Selection of crystals of space group I4mm that contain copper by bulk modulus

Which of 12 crystals of space group I4mm that contain copper has a bulk modulus of 159.9 GPa, to within 4.0 GPa? To answer this, the bulk modulus is calculated for individual candidates in turn, using PET-OMat-S in UPET 0.3.1.

The candidates and their mean nearest-neighbour distance, as obtained in earlier calculations, are listed in the table below.

| candidate | mean nearest-neighbour distance (Å) |
|---|---|
| Co3Ni2Cu2 | 2.4756 |
| NiCu4Ag2 | 2.5393 |
| BaAl3Cu | 2.7579 |
| Mn4Fe3Co4Ni4Cu | 2.4485 |
| TiAlCu | 2.6130 |
| CoCuPt | 2.5591 |
| NiCu3Ru | 2.5220 |
| TiNbCu3 | 2.5879 |
| Al6CuRuMo | 2.5318 |
| Cu2Au2SnSb | 2.7204 |
| AlCuAg | 2.6164 |
| TiCu2AgW | 2.7080 |

Previous results for crystals of space group I4mm that contain copper suggest that a larger mean nearest-neighbour distance is mostly accompanied by a lower bulk modulus. The next candidate is chosen on this basis.

A first calculation, for NiCu4Ag2, gives 126.0 GPa.

Since the result falls short of the target, the next candidate should have a smaller mean nearest-neighbour distance. This is Mn4Fe3Co4Ni4Cu (2.4485 Å), which gives 158.9 GPa.

This is the crystal in question, and no further candidates are examined.